This search covers 8 crystals of space group P-43m that contain tin and looks for a Young's modulus of 102.88 GPa within 2.00 GPa, using GFN1-xTB as implemented in tblite for one candidate after another.

For each candidate, the mean nearest-neighbour distance is known from earlier calculations and is given in the following table.

```
candidate  mean nearest-neighbour distance (Å)
SiSn7                                   2.6972
SiGe4Sn3                                2.5162
Si4Ge3Sn                                2.4812
Si5Sn3                                  2.4724
Si7Sn                                   2.4400
Si3SnC4                                 1.9447
Ge7Sn                                   2.5221
Si3Ge4Sn                                2.4809
```

To pick candidates we lean on earlier results for crystals of space group P-43m that contain tin: those with a larger mean nearest-neighbour distance mostly have a lower Young's modulus. For Si5Sn3, the first candidate, the Young's modulus is 68.90 GPa. To bring the value up we choose a smaller mean nearest-neighbour distance: Si7Sn has 2.4400 Å and gives 103.12 GPa. That meets the target of 102.88 GPa within the tolerance, and the search stops here.